# Target density of states near the Fermi level: a search among crystals that contain niobium

Among 13 crystals that contain niobium, we look for one whose density of states near the Fermi level lies within 0.030 states/eV per atom of 0.651 states/eV per atom. The calculations use GPAW at the r2SCAN level, one candidate at a time. The crystal structures were relaxed beforehand with PBEsol. The table below gives the known mean atomic mass of every candidate.

```
candidate   structure  mean atomic mass (u)
Ta3Nb3Ga2        Pmm2                   120
TaNbMoP3          P-6                    77
NbAl            P-3m1                    60
NbMn2Al       Heusler                    57
BaZrNbPbO6       Pmm2                    62
NbAlRu2       Heusler                    81
NbRu           P4/mmm                    97
NbRu          WC type                    97
TiNbSi2C4        P3m1                    31
NbPF             Cmmm                    48
Nb2C        CdI2 type                    66
NbCrN2           Pmm2                    43
NbRu2Mo        P4/mmm                    98
```

Earlier results for crystals that contain niobium show that those with a higher mean atomic mass mostly have a higher density of states near the Fermi level, and this guides the choice of the next candidate.

1. First, NbCrN2 is calculated, giving 0.454 states/eV per atom.
2. As the value falls short of the target, a crystal with a higher mean atomic mass is chosen next. This is NbAl, at 60 u, and the result is 0.647 states/eV per atom.

The result for NbAl, 0.647 states/eV per atom, lies close enough to 0.651 states/eV per atom, and the search ends after two runs.